Looking through crystals of four elements for the right elastic constant C11

The question was which of 9 crystals of four elements has an elastic constant C11 of 389 GPa, within 10 GPa. I calculated the elastic constant C11 one candidate at a time with PBEsol in the unnamed code. From calculations done before, the volume per atom of each candidate is as follows:

```
candidate           volume per atom (Å³)
Sc2AlIn2N5 (R-3m)                   11.1
Lu2MgHfO6 (R3)                      12.3
K2Na2I2O (I4/mmm)                   30.2
Ta2Nb3MoC6 (P3m1)                   10.8
TiNb2SiC4 (P3m1)                    12.7
Mg2AlAgSe4 (I-42m)                  25.1
Y2Sc5GaN8 (P4/mmm)                  11.8
TiAlMoC (P6_3mc)                    13.2
AlGaIn4As6 (P3m1)                   26.3
```

Among crystals of four elements, a larger volume per atom has mostly gone with a lower elastic constant C11 in earlier results. That steered which candidate I picked next.

I started with Ta2Nb3MoC6, which gave 616 GPa. Too high, so I picked Mg2AlAgSe4, whose volume per atom of 25.1 Å³ is larger. Its result was 68 GPa. With the result too low, Y2Sc5GaN8 came next because of its smaller volume per atom (11.8 Å³). It gave 363 GPa. To bring the value up, I chose Sc2AlIn2N5, with a smaller volume per atom of 11.1 Å³, and it gave 388 GPa. That matches the target of 389 GPa, so the search among the crystals ended here after four runs.